Solving for pressure: the volume per atom of NaMoS3 (cubic perovskite)

Which pressure yields a volume per atom of 19.999 Å³ (within 0.050 Å³) for NaMoS3 (cubic perovskite)? We answer with LDA calculations in CP2K 2026.2. Only 0, 1.5, 3 and 6 GPa are available as settings for the runs.

The search begins at 0 GPa, which gives 20.256 Å³. We know that pressure lowers the volume per atom. With the current value too high, this points to 3 GPa, which yields 19.694 Å³. A linear estimate puts the target at about 1.4 GPa. The closest available setting is 1.5 GPa, which yields 19.965 Å³. The result meets the target 19.999 Å³ within the tolerance, and we stop here after three runs.